Among 13 crystals of two elements, I searched for one whose maximum zone-centre phonon frequency without LO shift equals 490 cm⁻¹ to within 10 cm⁻¹, using PET-MAD-S 1.6 calculations in UPET 0.3.1, one candidate at a time.

From earlier calculations, I have the following values of mean nearest-neighbour distance for the candidates.

```
candidate  structure  mean nearest-neighbour distance (Å)
TiSi            Pnma                                2.472
ZrHf         WC type                                3.166
TaW7           P-4m2                                2.612
PtPb4           Ccce                                2.912
TaIr2         P6_422                                2.689
Si7Pb3           R3m                                2.484
Ge7Pb           Pmm2                                2.503
CuO         P4_2/mmc                                1.932
RhSn       NiAs type                                2.676
MoP2          Cmc2_1                                2.272
LuTe       rock salt                                3.005
Si5Ge          I-4m2                                2.364
TiGa3         I4/mmm                                2.669
```

I picked the next candidate using a trend seen in earlier results for crystals of two elements, where those with a larger mean nearest-neighbour distance mostly have a lower maximum zone-centre phonon frequency without LO shift. Starting with TiSi, I obtain 448 cm⁻¹. To raise the result, I turned to Si5Ge, which has a smaller mean nearest-neighbour distance of 2.364 Å. Its result is 498 cm⁻¹. For Si5Ge, I obtain 498 cm⁻¹, which satisfies the target after two runs.